## Finding the share of Se replaced by Te that gives Ga2SeS (single layer) a chosen effective hole mass

Using GPAW with GLLB-SC, we search for the share of Se replaced by Te at which Ga2SeS (single layer) reaches an effective hole mass of 0.220 mₑ, within 0.004 mₑ. Before these calculations, the structures had been relaxed with another method, r2SCAN. Calculations are available only at the following settings: 0, 25, 50, 75 and 100 %.

A first run at 25 % yields 0.279 mₑ. Too high, then. One result alone does not show the direction, so the next run is at 50 %. The result is 0.218 mₑ. That is close enough to 0.220 mₑ, and the search stops after two runs. By interpolation between the runs, we can estimate that exactly 0.220 mₑ is reached at about 49.2 %.